Search among crystals of space group Pmn2_1 that contain oxygen for a given band gap

The search covers 8 crystals of space group Pmn2_1 that contain oxygen and looks for a band gap of 5.9 eV within 0.2 eV. Each candidate is calculated in turn with PBE in Quantum ESPRESSO.

The mean atomic mass of each candidate is already known:

```
candidate  mean atomic mass (u)
NbWO4                      56.8
NbVO5                      32.0
TaWO4                      71.5
Li3VO4                     17.0
VWO5                       45.0
Li3PO4                     14.5
TaNbO5                     50.6
VWO4                       49.8
```

Earlier results for crystals of space group Pmn2_1 that contain oxygen indicate that those with a higher mean atomic mass mostly have a smaller band gap, and the search uses this. The first candidate is Li3VO4, with a band gap of 4.0 eV. Next, with a lower mean atomic mass: Li3PO4 (14.5 u), giving 6.0 eV. This crystal is the match, found after two runs.